Determination of the share of Ge replaced by Si at which Ge3N4 (I-43d) attains a prescribed density

The aim is to find the share of Ge replaced by Si that brings the density of Ge3N4 (I-43d) to 3.697 g/cm³, within 0.090 g/cm³. This is done by a sequence of calculations with PBEsol in GPAW. The settings open to calculation are restricted to 0, 16.7, 50, 83.3 and 100 %.

A value of 3.435 g/cm³ results from the first run, at 100 %.

A value that is too low was obtained in the first run, which used the end point of the range of settings. The remaining settings all lie on one side of it, and 83.3 % is taken next. It gives 3.868 g/cm³. Although the results for the neighbouring settings 83.3 % and 100 % lie on either side of the target of 3.697 g/cm³, both fall outside the tolerance. The best available result is therefore that for 83.3 %, namely 3.868 g/cm³. If the result is assumed to vary linearly between 83.3 % and 100 %, the target corresponds to about 90 %.